# Search among crystals that contain germanium for a target longitudinal speed of sound

Which of 12 crystals that contain germanium has a longitudinal speed of sound of 4.28 km/s, within 0.10 km/s? Candidates were calculated one at a time with PET-OMat-S in UPET.

For all candidates the mean atomic mass was known in advance:

| candidate | mean atomic mass (u) |
|---|---|
| Ge2SnPb2C (I-4m2) | 115.06 |
| Ru4GeP (P4mm) | 84.65 |
| W2MoSi4Ge2 (C2/m) | 80.14 |
| ZrNiGe (P6_3mc) | 74.18 |
| Pd5PtGe3 (Amm2) | 105.01 |
| FeCoRuGe (R-3m) | 72.12 |
| HfTaSi3Ge (Cm) | 86.05 |
| PdPtSiGe (Pm) | 100.55 |
| Mn2CoCuGeSn (P-6m2) | 70.62 |
| MnFeGe4 (I422) | 66.88 |
| Ge2SiN4 (Cc) | 32.77 |
| VW3Si7Ge (Cm) | 72.64 |

The choice was guided by earlier results for crystals that contain germanium, in which a higher mean atomic mass mostly went with a lower longitudinal speed of sound.

First, ZrNiGe was calculated: 5.69 km/s.

Being too high, the result pointed to a higher mean atomic mass. PdPtSiGe (100.55 u) was calculated next and gave 4.46 km/s.

A linear estimate from the last two results pointed to a mean atomic mass of about 104.41 u. The nearest remaining candidate was Pd5PtGe3 (105.01 u), which gave 4.22 km/s.

This one fell within the tolerance and was taken as the result of the search for 4.28 km/s.